Goal: find the share of Ti replaced by Cr that brings the density of Ti2CuS4 (spinel) to 4.240 g/cm³, give or take 0.020 g/cm³. Method: PBEsol, code: VASP 6.6.1. Calculations can be done at 0, 25, 50, 75 and 100 %, and at no other setting.

A first calculation at 100 % yields 4.327 g/cm³. The first run sat at one end of the available range and came out too high, so only settings on one side remain. The next run uses 50 % and gives 4.124 g/cm³. The linear estimate from the two latest results is about 79 %. At 75 %, the nearest available setting, the result is 4.235 g/cm³. That is within the tolerance, so the search ends here.

The table below collects every run mentioned so far, kept in the order it was carried out.

| share replaced (%) | density (g/cm³) |
|---|---|
| 100 | 4.327 |
| 50 | 4.124 |
| 75 | 4.235 |